Finding the biaxial strain in the (001) plane that brings ZnGeSn2N4 (I-4) to a chosen volume per atom

This search asks which biaxial strain in the (001) plane gives ZnGeSn2N4 (I-4) a volume per atom of 13.795 Å³, to within 0.010 Å³. Each step is a PBEsol calculation in Quantum ESPRESSO. Only the settings -2.4, -1.6, -0.8 and 0 % are available for calculation.

The search opens at 0 % with a result of 14.012 Å³. The current value is too high. It is known that stretching a crystal usually gives it more volume, so the search shifts to -0.8 % and finds 13.945 Å³.

A linear estimate from the last two results points to about -2.59 %. We run the closest setting, -2.4 %, and get 13.798 Å³. This one is within the tolerance, and the search finishes.

The following table collects each calculation from the text, in the sequence in which it ran.

```
strain (%)  volume per atom (Å³)
0                         14.012
-0.8                      13.945
-2.4                      13.798
```